For ScS (rock salt), the aim was to find the share of Sc replaced by Pb at which the longitudinal speed of sound reaches 3.530 km/s, to within 0.080 km/s. The calculations were made with PET-OMAD-S in UPET. Only the settings 0, 25, 75 and 100 % can be run, and no values in between.

The starting point was 75 %, where the result was 3.730 km/s. The result is too high, but a single run cannot indicate the direction. A second run at 100 % gave 3.354 km/s. The target of 3.530 km/s falls between the results for the neighbouring settings 75 % and 100 %. Since neither result is within the tolerance, no setting qualifies. The best available is 100 %, with 3.354 km/s, and a linear estimate between the two results gives about 88 %.